### CoIrSi2 (P2_1): solving for the strain along [001] under uniaxial stress that yields a given density

Goal of this workflow: a density of 10.619 g/cm³ (within 0.007 g/cm³) for CoIrSi2 (P2_1), reached by adjusting the strain along [001] under uniaxial stress. Each run is a PBEsol calculation in VASP. Only the following settings are available for runs: -1.2, 0, +1.2 and +2.4 %.

The first run, at 0 %, gives 10.635 g/cm³.

So far the value is too high, and stretching a crystal usually lowers its density. That points to +1.2 % as the next setting, and it gives 10.601 g/cm³. The closest result is 10.635 g/cm³, from 0 %, but it is still outside the tolerance. The target 10.619 g/cm³ lies between the results for the neighbouring settings 0 % and +1.2 %, and a linear estimate places it at about +0.6 %.